The task is to find, among 17 crystals that contain magnesium, a crystal whose Debye temperature is 494 K within 20 K. Each candidate is computed in turn with PBEsol in Quantum ESPRESSO. Here are the candidates together with their volume per atom, taken from earlier calculations.

| candidate | structure | volume per atom (Å³) |
|---|---|---|
| MgCu2 | cubic Laves | 13.8 |
| MgS | rock salt | 17.4 |
| MgGa4CdO8 | F-43m | 11.0 |
| Mg4ZnO5 | I4/mmm | 9.4 |
| MgPtSb | half-Heusler | 20.6 |
| MgCd3Se2S2 | Cmm2 | 25.9 |
| Ba2MgWSe6 | Fm-3m | 25.9 |
| Mg2ZnCdO4 | R-3m | 10.4 |
| K2MgH4 | I4/mmm | 15.1 |
| Mg2AuAs | Heusler | 18.3 |
| MgZnSeS | P3m1 | 22.4 |
| MgHgS2 | P3m1 | 24.0 |
| BaCaMg4As4 | P2/m | 24.8 |
| MgCoF4 | Cmmm | 11.2 |
| MgSiN2 | I-42d | 10.6 |
| MgZn2CdO4 | I-42m | 12.8 |
| MgZn2P2 | P-3m1 | 16.9 |

Among crystals that contain magnesium, earlier results show that the Debye temperature is mostly lower where the volume per atom is larger. This rule guides the search. The first candidate is MgCu2, whose Debye temperature comes out as 401 K. Too low, then. Next is MgGa4CdO8, whose volume per atom of 11.0 Å³ is smaller, and it yields 497 K. Since this crystal meets the target, the search is complete after two runs.